The goal is a crystal with a band gap of 4.458 eV, within 0.100 eV. The candidates are 12 crystals that contain zinc. We compute them one after another with r2SCAN0 in VASP. Before computing these properties, we relaxed each structure with r2SCAN. The following table gives the known mean atomic mass for all candidates.

```
candidate           mean atomic mass (u)
ZnCu2SnSe3S (P1)                      73
MgZnSn2As4 (Aem2)                     78
MgZnSn2As4 (I-42m)                    78
V2ZnO6 (C2/m)                         29
Cu2ZnSnSe4 (I-4)                      78
ZnS (zinc blende)                     49
ZnHg3Se2S2 (P3m1)                    111
ZnSnAs2 (I-42d)                       83
ZnSnAs2 (P-4m2)                       83
ZnIn2SnO6 (R3)                        51
Zn4Te2SeS (P-42m)                     78
ZnHg8Te6S3 (P31m)                    141
```

Previous results on crystals that contain zinc indicate that the band gap is mostly smaller where the mean atomic mass is higher. The search relies on this trend.

We start with ZnSnAs2 (P-4m2), which gives 1.353 eV. Since the value is below the target, we try V2ZnO6, with a lower mean atomic mass of 29 u. This gives 4.600 eV. This exceeds the target. The next candidate has a higher mean atomic mass. We choose ZnS, with 49 u, which yields 4.457 eV. The target is met by ZnS, with 4.457 eV. The search used three runs in total.